The aim is to find, among 11 crystals of space group P4/mmm, one with an elastic constant C13 of 116.36 GPa within 8.00 GPa. Candidates are calculated one after the other with PBEsol in Quantum ESPRESSO 7.5.

Earlier calculations give the formation energy for every candidate, as shown in the following table.

| candidate | formation energy (eV/atom) |
|---|---|
| Tl2BrCl | −0.928 |
| Ti2AlCu | −0.254 |
| Ba2SbF | −2.062 |
| NbZn | −0.090 |
| TaCo2Ru | −0.212 |
| Na2TaNbO6 | −2.625 |
| VPt | −0.583 |
| TiRu6Mo | −0.091 |
| Zr2PC | −0.940 |
| AlCuIr2 | −0.354 |
| ZrTaCN | −1.250 |

For crystals of space group P4/mmm, earlier results indicate that the elastic constant C13 is mostly higher where the formation energy is higher. The choice of candidates follows this. Starting with Na2TaNbO6, the result is 73.66 GPa. Being below the target, this calls for a higher formation energy. Ba2SbF, at −2.062 eV/atom, gives 13.96 GPa. Contrary to the rule of thumb, Ba2SbF lies further from the target. The formation energy alone does not decide the result, and the search goes on. Being below the target, this calls for a higher formation energy. Zr2PC, at −0.940 eV/atom, gives 56.92 GPa. The result falls short of the target. The next candidate therefore has a higher formation energy: Ti2AlCu (−0.254 eV/atom), which gives 110.99 GPa. This result lies within the tolerance, so this crystal is the one looked for.